### Share of La replaced by Bi needed for a given lattice parameter b in LaInO3 (Pnma)

For LaInO3 (Pnma), the share of La replaced by Bi is sought at which the lattice parameter b comes to 8.298 Å (within 0.008 Å). The runs use SevenNet-0 in SevenNet. Only the settings 0, 25, 50, 75 and 100 % are available for runs.

First run: 75 %, giving 8.279 Å. Too low. With one run the direction is unknown, so a second run is made at 100 %. It gives 8.249 Å. A straight line through the last two runs reaches the target at about 59 %. The nearest available setting is 50 %, which gives 8.282 Å. A linear estimate from the last two runs gives about 26 %. The next run uses the nearest setting, 25 %, and gives 8.320 Å. Result: no setting qualifies. The neighbours 25 % and 50 % bracket 8.298 Å without reaching the tolerance. 50 % is nearer, with 8.282 Å. On a straight line between them, 8.298 Å is reached at about 39 %.